At what biaxial strain in the (001) plane does AlCuAgPt (Pmmm) reach a strain normal to the plane of 1.780 %, within 0.200 %? Calculations with r2SCAN in VASP can answer that, as follows. Runs can be set up at -1.6, -0.8, +0.8 and +1.6 %, but not at any setting other than these.

The first run, at +0.8 %, gives -0.934 %. So far the result is too low, and because a crystal that is stretched in a plane usually gets thinner across it, the search moves to -0.8 %. That run gives 0.885 %. A linear estimate based on the last two runs suggests -1.59 %. The closest setting is -1.6 %, and the calculation there gives 1.738 %. That is within tolerance of the target, so the search stops here.